# Which biaxial strain in the (0001) plane gives NaS (P-62m) the right volume per atom

Here we're looking for the biaxial strain in the (0001) plane that gives NaS (P-62m) a volume per atom of 23.637 Å³, within 0.080 Å³. The calculations are done with PBE in VASP 6.6.1. Keep in mind that the choices are -2, -1, 0, +1 and +2 %. We can't do a run at any other setting.

At 0 %, the result is 22.860 Å³.
So far the result is too low. The physics helps here: stretching a crystal usually gives it more volume. Following that, we pick +2 %, which comes out at 23.640 Å³.
That lands inside the tolerance around the target of 23.637 Å³, so we stop.